Target: a formation energy of 1.60 eV/atom, within 0.09 eV/atom. Candidates: 13 crystals that contain lead. I calculate them one by one with rev-vdW-DF2, in Quantum ESPRESSO 7.5. Known mean nearest-neighbour distances of the candidates, from earlier calculations:

| candidate | structure | mean nearest-neighbour distance (Å) |
|---|---|---|
| SiPbP2 | R3m | 2.359 |
| GePb | R-3m | 2.726 |
| SnPb4Te4Se | P4mm | 3.204 |
| GaPbTe | R-3m | 2.737 |
| SrPbPI | R3m | 3.022 |
| GePb4C3 | R3m | 2.366 |
| Pb4Bi4Te5Se5 | Pm | 3.037 |
| SnPbSeC | P3m1 | 2.476 |
| GePb6C5 | P3m1 | 2.341 |
| GePbI2Br2 | R-3m | 3.049 |
| SnPb3Te2Se2 | Pm | 3.040 |
| CdSnPbTe4 | R3m | 3.061 |
| GePbC2 | P-6m2 | 2.042 |

Earlier results for crystals that contain lead show that those with a larger mean nearest-neighbour distance mostly have a lower formation energy. I use this to choose candidates.

I start with CdSnPbTe4. Its formation energy comes out at −0.22 eV/atom. Below target. The next choice is GePb6C5, with a smaller mean nearest-neighbour distance of 2.341 Å, giving 1.31 eV/atom. That is below the target. Next is GePbC2, with a smaller mean nearest-neighbour distance of 2.042 Å. Result: 1.64 eV/atom. This is the crystal I was looking for.